At what biaxial strain in the (001) plane does the volume per atom of TiTa2VC4 (P2/m) come to 10.24 Å³, within 0.03 Å³? To answer this, we ran calculations with PBEsol in Quantum ESPRESSO at a sequence of settings. Only the settings 0, +1, +2 and +3 % were available for runs, and no values between them have been computed.

A first run at 0 % yielded 10.16 Å³.

The value obtained so far was too low, and since stretching a crystal usually gives it more volume, the search moved to +1 %, which gave 10.30 Å³.

The search ended without a setting that meets the tolerance. The target of 10.24 Å³ lies between the results for the neighbouring settings 0 % and +1 %, but neither comes close enough, and the nearer of the two is +1 % with 10.30 Å³. A straight line between the two results reaches the target at about +0.6 %.